# Biaxial strain in the (0001) plane needed for a target density of NbN (NiAs type)

This search varies the biaxial strain in the (0001) plane for NbN (NiAs type). The target density is 8.35 g/cm³, within 0.03 g/cm³. Each run is a calculation with PBEsol in VASP. Only the settings -2.4, -1.2, 0, +1.2 and +2.4 % can be computed.

First run at 0 %. Result: 8.52 g/cm³.

The value is too high. We know that stretching a crystal usually lowers its density. So we move to +1.2 %. The result is 8.37 g/cm³. This is within the tolerance. The search ends.